Search over share of Ir replaced by Pt for a target lattice parameter b of Al4Ir3 (C2/m)

This section determines the share of Ir replaced by Pt for which Al4Ir3 (C2/m) has a lattice parameter b of 4.123 Å, with a tolerance of 0.010 Å. The calculations were done with the unnamed code at the PBE level. Runs are limited to 0, 33.3, 66.7 and 100 %.

The first run, at 33.3 %, gives 4.088 Å. Too low. With a single point the direction is undetermined, so 66.7 % is tried next and gives 3.997 Å. Reversing the direction, a run at 0 % gives 4.124 Å. The deviation from the target is within the tolerance, which ends the search.